The search covers 12 films with (100) faces that contain fluorine. Target: an ionisation energy of 4.30 eV, tolerance 0.20 eV. Each candidate is calculated separately with PBE in GPAW. Candidate mean nearest-neighbour distances from earlier calculations are tabulated below.

```
candidate     crystal structure    film  mean nearest-neighbour distance (Å)
HfNF(100)                Pmn2_1   8.3 Å                               2.0343
CaCdF4(100)                Pmmn   7.8 Å                               2.2960
BaCdSbF(100)             P4/nmm   4.6 Å                               2.6951
BaZnPF(100)              P4/nmm   8.3 Å                               2.4847
KAlF4(100)                I-4m2  18.3 Å                               1.8885
PdPtF8(100)                  C2   6.7 Å                               1.9082
BaSrF4(100)              Pmn2_1   4.0 Å                               2.4375
MgZnF4(100)             P-42_1m   4.7 Å                               1.9539
YTeF(100)                P4/nmm   6.1 Å                               2.5026
Cd2SnF6(100)             I4/mmm   4.0 Å                               2.2175
BaClF(100)               P4/nmm  11.1 Å                               2.7962
RbAlF4(100)              P4/mbm  10.4 Å                               1.9796
```

Among films with (100) faces that contain fluorine, mean nearest-neighbour distance and ionisation energy mostly move in opposite directions in earlier results: a larger mean nearest-neighbour distance goes with a lower ionisation energy. The search uses this. The search starts with MgZnF4(100), which gives 8.85 eV. Since the value exceeds the target, BaCdSbF(100) is chosen next for its larger mean nearest-neighbour distance of 2.6951 Å. Result: 3.71 eV. From a straight line through the two latest results, the target corresponds to a mean nearest-neighbour distance of about 2.6100 Å. The next candidate is YTeF(100), at 2.5026 Å, with a result of 4.12 eV. This crystal satisfies the requirement, so no further candidates are checked. Total: three runs.